The biaxial strain in the (0001) plane is sought at which MoS2 (R3m) has a minimum direct gap of 2.323 eV, with a tolerance of 0.010 eV. Calculations with HSE06@PBE in GPAW decide the question. The atomic positions and cell shapes come from an earlier relaxation with PBE+D3(BJ). Runs can be performed at -1, -0.5, 0, +0.5 and +1 %, and at no other setting.

The search begins at 0 %, where the value obtained is 2.280 eV. Result below target, direction unknown. Second run at -1 %: 2.427 eV. A straight line through the last two runs reaches the target at about -0.29 %. The nearest available setting is -0.5 %, which gives 2.353 eV. Settings -0.5 % and 0 % are adjacent, and the target 2.323 eV falls between their results. Neither lies within the tolerance. Closest setting: -0.5 %, with 2.353 eV. Estimated setting for the target, by linear interpolation: about -0.29 %.